Calculations with PBEsol in the unnamed code are made for one candidate at a time to find which of 11 selenium-doped crystals has a change in volume per atom of 0.893 % to within 0.200 %. The candidates and their distances to the site's neighbours, as obtained in earlier calculations, are listed here.

\begin{tabular}{lrrr}
\hline
candidate & crystal structure & defect & mean distance to neighbours (Å) \\
\hline
GaIn7Sb7As & Cm & Se-doped, cell of 32 atoms & 2.79 \\
RbCd4As3 & R-3m & Se-doped, cell of 32 atoms & 2.98 \\
Al4Bi2O9 & Pbam & Se-doped, cell of 30 atoms & 2.48 \\
Ba2SnO4 & I4/mmm & Se-doped, cell of 35 atoms & 2.49 \\
ZnSnO3 & R-3 & Se-doped, cell of 40 atoms & 2.46 \\
CuBS2 & I-42d & Se-doped, cell of 32 atoms & 2.06 \\
Zr2CS & P6\_3/mmc & Se-doped, cell of 32 atoms & 2.71 \\
Sr2CrClO4 & Pbcm & Se-doped, cell of 32 atoms & 3.48 \\
Sr2TaAlO6 & Fm-3m & Se-doped, cell of 40 atoms & 2.34 \\
SrSiO3 & cubic perovskite & Se-doped, cell of 40 atoms & 2.33 \\
SnO2 & P4\_2/mnm & Se-doped, cell of 24 atoms & 2.47 \\
\hline
\end{tabular}

The choice of candidates follows a trend seen earlier for selenium-doped crystals. Where the distance to the site's neighbours is larger, the change in volume per atom is mostly smaller. The first candidate is Se-doped Sr2CrClO4. Its change in volume per atom comes out as -0.150 %. This is too low, so a crystal with a smaller distance to the site's neighbours is next: Se-doped RbCd4As3, with 2.98 Å. It gives 0.973 %. The search ends here with this crystal. Total: two runs.